**Finding the pressure at which ZrTi4N5 (Immm) reaches a target density**

At what pressure does ZrTi4N5 (Immm) reach a density of 5.82 g/cm³, within 0.01 g/cm³? Calculations with PET-MAD-S 1.6 in UPET 0.3.1 can answer that, as follows. Of all the settings one might want, only 0, 1.5, 3 and 6 GPa can actually be computed.

I started at 0 GPa, which gives 5.79 g/cm³.

Here it helps to recall that pressure raises the density. The value is currently too low, so the next run uses 1.5 GPa and gives 5.83 g/cm³. This result is close enough to 5.82 g/cm³, and the search ends after two runs.